For ScCrH2 (Pmmm), the task is to tune the strain along [001] under uniaxial stress until the Fermi velocity is 3.28 ×10⁵ m/s to within 0.01 ×10⁵ m/s. The calculations were done with PBEsol in the unnamed code. Only -1, 0, +1 and +2 % are available as settings for the runs, so intermediate values can't be checked directly.

The first run, at 0 %, gives 3.21 ×10⁵ m/s. That falls short of the target. To find the direction, the second run is at -1 %, giving 3.28 ×10⁵ m/s. This one is inside the tolerance, which ends the search.